We search for the biaxial strain in the (111) plane that brings the density of TaRuPb2O6 (Fm-3m) to 10.181 g/cm³, with a tolerance of 0.010 g/cm³. Each run uses PBE in VASP 6.6.1. The calculations can be set up for the following settings and no others: -3, -2, -1 and 0 %.

The search begins at 0 %, with a result of 10.023 g/cm³. It is known that stretching a crystal usually lowers its density. The value so far is too low, so the next run uses -1 %, with a result of 10.099 g/cm³. From the last two runs, a linear estimate gives roughly -2.1 %. The nearest setting is -2 %, with a result of 10.180 g/cm³. The result lies within the tolerance, and the target of 10.181 g/cm³ is met after three runs.